Which of 16 crystals that contain hafnium has a formation energy of -0.518 eV/atom, within 0.100 eV/atom? To find out, the formation energy is calculated with PBEsol in GPAW for one candidate at a time.

As a starting point, the mean nearest-neighbour distance of each candidate is taken from earlier calculations and shown in the table.

| candidate | structure | mean nearest-neighbour distance (Å) |
|---|---|---|
| HfTi3Si8 | Amm2 | 2.501 |
| Hf4ZnPt | C2/m | 2.851 |
| ZrHfNb2N4 | P3m1 | 2.203 |
| HfSnO4 | P-42_1m | 2.069 |
| Mg2HfTiO6 | P4mm | 1.926 |
| ZrHf5C2N4 | P-3m1 | 2.259 |
| HfCo6SiGe5 | P6mm | 2.418 |
| HfSe2 | Pca2_1 | 2.625 |
| ZrHfTi2Si2Ge2 | Pm | 2.566 |
| HfWS4 | P-4m2 | 2.481 |
| Y4HfTi2SnO14 | C2/m | 2.043 |
| HfW2GeO8 | Immm | 1.950 |
| Zr2HfGeO8 | Amm2 | 1.962 |
| Hf2Si2Ge3C | Amm2 | 2.201 |
| HfNb2MoN4 | P2/m | 2.200 |
| ZrHfSiSnO8 | Pmmm | 1.967 |

Previous results for crystals that contain hafnium indicate that a larger mean nearest-neighbour distance mostly comes with a higher formation energy. Candidates are chosen with this in mind.

The search starts with HfNb2MoN4. Its formation energy is -1.129 eV/atom. Being too low, the value points to a larger mean nearest-neighbour distance. Accordingly, ZrHf5C2N4 (2.259 Å) is calculated next, giving -1.604 eV/atom. The step to ZrHf5C2N4 did not bring the value closer to the target, despite the rule of thumb. Evidently the mean nearest-neighbour distance is not the only factor, and the search proceeds. Since the value falls short of the target, the search moves to ZrHfTi2Si2Ge2, whose mean nearest-neighbour distance of 2.566 Å is larger. Its result is -0.817 eV/atom. Drawing a straight line through the last two points, one expects the target at a mean nearest-neighbour distance of roughly 2.683 Å. The nearest remaining crystal is HfSe2, with 2.625 Å, which yields -1.177 eV/atom. Against expectation, the calculation for HfSe2 leads away from the target. Since the mean nearest-neighbour distance does not account for everything, more candidates have to be tried. Since the value falls short of the target, the search moves to Hf4ZnPt, whose mean nearest-neighbour distance of 2.851 Å is larger. Its result is -0.467 eV/atom. That matches the target of -0.518 eV/atom within the tolerance, so this is the crystal that was looked for.